ZnSe (zinc blende): which uniaxial strain along z gives a volume per atom of 22.57 Å³, to within 0.02 Å³? Calculations with r2SCAN in the unnamed code should answer this. The available settings are -3, -2.5, -2, -1.5, -1, -0.5 and 0 %. No runs are possible between or beyond them.

Starting at 0 % gives 22.73 Å³. The result is too high, and stretching a crystal usually gives it more volume. Moved to -0.5 % accordingly, which gives 22.62 Å³. Moving on in the same direction to -1.5 %, since the last step fell short, gives 22.39 Å³. Since -1.5 % and -0.5 % bracket the target, tried -1 %, which lies between them. It gives 22.50 Å³. No setting meets the tolerance. -1 % and -0.5 % are neighbours and the target of 22.57 Å³ lies between their results, but neither is close enough. Closest is -0.5 %, at 22.62 Å³. A straight line between the two reaches the target at about -0.71 %.

For reference, the full list of runs, in the sequence they were done:

| strain (%) | volume per atom (Å³) |
|---|---|
| 0 | 22.73 |
| -0.5 | 22.62 |
| -1.5 | 22.39 |
| -1 | 22.50 |